Calculations with PBEsol in GPAW, made one candidate at a time, are used to find which of 10 films with (001) faces reaches an ionisation energy of 7.29 eV, within 0.10 eV. The mean nearest-neighbour distance of every candidate is known from earlier calculations and is listed here.

```
candidate      crystal structure                     film  mean nearest-neighbour distance (Å)
BaS2(001)                   Cmcm                   15.0 Å                               2.4583
HfGeO4(001)               I4_1/a                    5.2 Å                               1.8431
HfO2(001)                 P2_1/c                    5.2 Å                               1.9835
RbBr(001)              rock salt                    6.8 Å                               3.3739
BiAsO4(001)               I4_1/a                    5.8 Å                               1.8296
InS(001)                    Pnnm                    5.9 Å                               2.4297
Al2Ge2O7(001)               C2/c                   13.7 Å                               1.7614
TiWO4(001)                P2_1/c                    9.8 Å                               1.8806
Zn3AsP5(001)                   –  14 Å, As at the surface                               2.2399
CaTe(001)              rock salt                   12.6 Å                               3.1140
```

Looking at earlier results for films with (001) faces, a larger mean nearest-neighbour distance generally comes with a lower ionisation energy. This trend, limited to films with (001) faces, shapes the search.

The first candidate is Al2Ge2O7(001), with an ionisation energy of 7.93 eV.

To bring the value down, the next choice has a larger mean nearest-neighbour distance: TiWO4(001), at 1.8806 Å, giving 4.80 eV.

A straight line through the last two results puts the target at a mean nearest-neighbour distance of about 1.7858 Å. The nearest of the remaining candidates is BiAsO4(001), at 1.8296 Å, and it gives 7.23 eV.

That settles it: this is the crystal that meets the target of 7.29 eV.